We want to find the strain along [0001] under uniaxial stress at which BaTiO3 (R3m) has a minimum direct gap of 2.0 eV, allowing a tolerance of 0.1 eV. The calculations use PBEsol in SIESTA. We were able to run the calculations at -4.5, -3, -1.5 and 0 %, and at no other settings.

Starting at 0 %, we obtain 2.6 eV. Since the value from the first run is too high and that run already used the end of the range, every remaining candidate lies on one side. The next candidate, −3 %, gives 2.2 eV. A straight line through the last two runs reaches the target at about −4.5 %. The nearest available setting is −4.5 %, which gives 2.0 eV. The result is close enough to the target of 2.0 eV, and the search stops after three runs.